Using LDA in VASP, we went through 14 films with (100) faces that contain oxygen one candidate at a time, looking for one with an ionisation energy of 8.02 eV, within 0.20 eV.

The following table collects the mean nearest-neighbour distance for each candidate, as obtained in earlier calculations.

| candidate | crystal structure | film | mean nearest-neighbour distance (Å) |
|---|---|---|---|
| TiO2(100) | Pbcn | 4.5 Å | 1.78 |
| SnSiO4(100) | P-42_1m | 4.4 Å | 1.69 |
| AlGaO3(100) | C2/m | 17.3 Å | 1.83 |
| ZrTiO4(100) | I-4m2 | 3.9 Å | 1.89 |
| BaCu2PbO3(100) | – | 13 Å, Pb at the surface | 1.95 |
| ZrO2(100) | P4_2/nmc | 7.1 Å | 2.00 |
| Au4S3O3(100) | C2 | 12.9 Å | 2.08 |
| CO2(100) | P4_12_12 | 6.0 Å | 1.29 |
| SiGeO4(100) | P-42_1m | 8.5 Å | 1.76 |
| Mg2ZnO3(100) | P2_1/m | 5.1 Å | 1.87 |
| Ba2Cu2O3(100) | – | 13 Å, Ba at the surface | 1.96 |
| Ga3InO6(100) | – | 12 Å, In at the surface | 1.86 |
| Li3AlGa2O6(100) | C2/m | 4.3 Å | 1.83 |
| SiO2(100) | P4_12_12 | 4.9 Å | 1.62 |

In earlier results for films with (100) faces that contain oxygen, candidates with a larger mean nearest-neighbour distance mostly had a lower ionisation energy, so we let the mean nearest-neighbour distance steer the search.

1. First in line is ZrTiO4(100). Its ionisation energy is 7.47 eV.
2. The result falls short of the target, which points to a smaller mean nearest-neighbour distance. We therefore take Li3AlGa2O6(100) (1.83 Å) and obtain 5.20 eV.
3. The rule of thumb fails for Li3AlGa2O6(100), whose result moved away from the target. The mean nearest-neighbour distance is clearly not all that counts, but we keep going. To bring the result up, we pick a crystal with a smaller mean nearest-neighbour distance, namely SiO2(100) (1.62 Å), and obtain 8.83 eV.
4. The last two results, joined by a straight line, suggest a mean nearest-neighbour distance of about 1.67 Å. Among the remaining crystals, SnSiO4(100) with 1.69 Å is closest. Its result is 8.25 eV.
5. Drawing a straight line through the last two points, we expect the target at a mean nearest-neighbour distance of roughly 1.72 Å. SiGeO4(100), at 1.76 Å, is the nearest of those remaining and gives 8.71 eV.
6. Against expectation, the value for SiGeO4(100) moved away from the target, so the mean nearest-neighbour distance is only part of the picture. We continue nonetheless. To bring the result down, we pick a crystal with a larger mean nearest-neighbour distance, namely TiO2(100) (1.78 Å), and obtain 8.15 eV.

That result lies within the tolerance, which makes this crystal the one sought. The search took six runs in total.